## Determination of the thickness of a film with (001) faces at which BaBr2 (Pnma) attains a target ionisation energy

It was to be determined at which thickness of a film with (001) faces the ionisation energy of BaBr2 (Pnma) comes to 6.52 eV within 0.06 eV. Calculations were performed with GPAW at the PBEsol level. The accessible settings are restricted to 4.9, 9.9, 14.8 and 19.7 Å, and no runs are possible at any other value.

The search was started at 4.9 Å. The result was 7.38 eV. A value above the target was obtained in the first run, which used a setting at one end of the range. The search is therefore continued on the one remaining side, with 14.8 Å. The result is 6.25 eV. Since the target is bracketed by the runs at 4.9 Å and 14.8 Å, 9.9 Å was chosen as an intermediate setting. It yielded 6.52 eV. This lies within the tolerance, and the search is ended.